The question addressed was which of 15 films with (11-20) faces that contain arsenic attains an ionisation energy of 5.735 eV, within 0.070 eV. The ionisation energy was calculated successively for single candidates, using r2SCAN with VASP 6.6.1.

The table below gives the band gap of each candidate, as obtained in earlier calculations.

```
candidate          crystal structure    film  band gap (eV)
GaInAsN(11-20)                  P3m1   7.5 Å          0.832
Al2AsP(11-20)                    R3m   3.9 Å          2.517
Al4SbAsP2(11-20)                 R3m   6.1 Å          0.327
Al4SbAs2P(11-20)                P3m1   8.2 Å          1.640
B3AsP2(11-20)                   P3m1   9.8 Å          0.690
In3AsP2(11-20)                  P3m1   4.2 Å          2.020
AlInBiAs(11-20)                  R3m  20.1 Å          0.413
GaAs(11-20)                 wurtzite  10.2 Å          1.569
RbPb2AsBr2(11-20)              P-6m2   8.6 Å          1.036
CsCd4As3(11-20)                 R-3m  11.2 Å          0.211
Al2InAs3(11-20)                 P3m1   4.1 Å          2.187
In2AsP(11-20)                   P3m1   4.2 Å          2.184
Ga4SbAsP2(11-20)                 R3m   8.1 Å          1.232
Cs4CdAsP(11-20)                  R3m   6.2 Å          0.692
CaAgAs(11-20)               P6_3/mmc   4.4 Å          0.734
```

Earlier results for films with (11-20) faces that contain arsenic show that those with a larger band gap mostly have a higher ionisation energy. This is used to guide the choice of candidates.

The calculations began with Al4SbAsP2(11-20), whose ionisation energy came out as 5.323 eV.

The value falls short of the target. Accordingly, B3AsP2(11-20), whose band gap is larger at 0.690 eV, was calculated next and yielded 5.598 eV.

A linear estimate from the last two results placed the target at a band gap of about 0.871 eV. The nearest candidate left was GaInAsN(11-20) (0.832 eV), which gave 5.288 eV.

For GaInAsN(11-20), the deviation from the target increased, in contradiction to the rule of thumb. Factors other than the band gap must contribute, and further candidates were considered. Since the last result was too low, a candidate with a larger band gap was taken. For Ga4SbAsP2(11-20) (1.232 eV), 5.195 eV was obtained.

Against expectation, the value for Ga4SbAsP2(11-20) lies further from the target. Evidently the band gap does not determine the outcome alone. The search was continued. A result below the target was obtained, so Al4SbAs2P(11-20) was selected, having a larger band gap of 1.640 eV. The calculation gave 5.406 eV.

Drawing a straight line through the previous two results pointed to a band gap of about 2.276 eV. Among those left, Al2InAs3(11-20) (2.187 eV) was closest. Its result was 5.756 eV.

This crystal is therefore the one that was sought, and the search is ended.